The task here is to pick out, from 13 crystals of three elements, one with a volume per atom of 30.3 Å³ to within 0.8 Å³. The volume per atom is calculated one crystal after another, using LDA in CP2K 2026.2.

The candidates, with their mean atomic mass, which is known already:

```
candidate  structure  mean atomic mass (u)
Ca3ZnO4         R-3m                  31.2
ZnSnSb2        I-42d                 106.9
Mg4TeSe3        P3m1                  57.7
Y2TeSe2        I-4m2                  92.7
Zn4SeS3        P-43m                  54.6
Si8Ge5C          R3m                  42.8
Zn3Br4F2      I4/mmm                  61.5
Zn2CdSe3        Imm2                  80.0
La2Sc2Si3      P-6m2                  64.6
Sn2SeS3         R-3m                  68.8
Cd6Te5Se        P3m1                 116.0
GeSiC2         P-4m2                  31.2
Zr3SnO8        I-42m                  43.4
```

Among crystals of three elements, a higher mean atomic mass has mostly gone with a larger volume per atom in earlier results, so the search uses that as a guide.

I started with La2Sc2Si3, which gives a volume per atom of 27.5 Å³.

The result is below the target, so the next candidate should have a higher mean atomic mass. Zn2CdSe3 has 80.0 u and comes out at 23.6 Å³.

Against the rule of thumb, Zn2CdSe3 moved away from the target. Mean atomic mass is a guide, not the whole story. As the value is below the target, ZnSnSb2 is tried next, having a higher mean atomic mass (106.9 u). It yields 30.1 Å³.

That is the one. Finished after three runs.